### GaN5O14 (I-4): adjusting pressure to obtain a required lattice parameter a

This brief records a search for the pressure that brings the lattice parameter a of GaN5O14 (I-4) to 8.530 Å, to within 0.040 Å, using rev-vdW-DF2 as implemented in VASP. Only the settings 0, 1.5, 3 and 4.5 GPa are accessible to the calculations.

At 0 GPa, the initial calculation yields 9.283 Å. At this stage the result is too high. It is known that pressure usually shortens the lattice parameters. The search therefore moves to 1.5 GPa, where the value is 8.943 Å. A straight line through the last two runs reaches the target at about 3.3 GPa. The nearest available setting, 3 GPa, gives 8.683 Å. On a linear estimate from the last two runs, about 3.9 GPa is required. The run at 4.5 GPa, closest to this, gives 8.517 Å. This lies within the tolerance, and the search ends here.